The task is to find the strain along [001] under uniaxial stress that brings the transverse strain of NbH2 (fluorite) to -0.8 %, within 0.1 %. Calculations with PBEsol in the unnamed plane-wave code answer it. We restrict the search to -2.4, -1.2, +1.2 and +2.4 %, since the setup allows runs at these settings only.

We begin with a run at +1.2 %, which gives -0.4 %.

The current value is too high, and a crystal that is stretched in one direction usually shrinks across it. The next run therefore uses +2.4 % and returns -0.8 %. This falls within the tolerance, which completes the search in two runs.